# Screening crystals of four elements by effective hole mass

The target is an effective hole mass of 1.96 mₑ with a tolerance of 0.08 mₑ, among 13 crystals of four elements. Calculations use PW91 in VASP 6.6.1, one candidate at a time. The geometries come from a prior relaxation with PBE.

Each candidate's band gap is already available from earlier calculations, as shown here.

| candidate | structure | band gap (eV) |
|---|---|---|
| Hf2SiSnO8 | Pc | 2.82 |
| CdPb4Te2Se3 | Cm | 0.62 |
| Ba2ZrTiO6 | P4/mmm | 2.16 |
| Li2NbBiO6 | R-3 | 1.27 |
| Al2GaInP4 | P-4m2 | 1.60 |
| Y2TaNbO8 | P1 | 2.85 |
| Ca2TiSnO6 | P4/mmm | 1.85 |
| CsInSO | Pmm2 | 0.30 |
| Al2GaInSb4 | P-4m2 | 0.30 |
| LaY2ScO6 | R3 | 4.31 |
| Al2GaInN4 | P-4m2 | 1.64 |
| AlGaSbAs | Cm | 0.39 |
| LuYGa2O6 | P4/mmm | 2.87 |

In earlier results on crystals of four elements, the effective hole mass was mostly larger for those with a larger band gap. This trend guides the choice.

For Al2GaInSb4, the first candidate, the calculated effective hole mass is 0.06 mₑ.

Since the value falls short of the target, we pick Y2TaNbO8, with a larger band gap of 2.85 eV. Its result is 1.91 mₑ.

This crystal is the match, and the search concludes.